This memo describes a search for the pressure at which LuMn4Al8 (I4/mmm) has a mean nearest-neighbour distance of 2.5247 Å, with a tolerance of 0.0020 Å. The calculations use PBE in CP2K. Only the following settings can be evaluated: 0, 2, 4 and 8 GPa.

An initial run is made at 0 GPa and gives 2.5663 Å. The value so far is too high. Since pressure usually brings the atoms closer together, the next run uses 4 GPa, which gives 2.5441 Å.

From a straight line through the previous two points, the target should be reached at roughly 7.5 GPa. The next run, at 8 GPa, gives 2.5242 Å. The result is close enough to the target, and the search stops after three runs.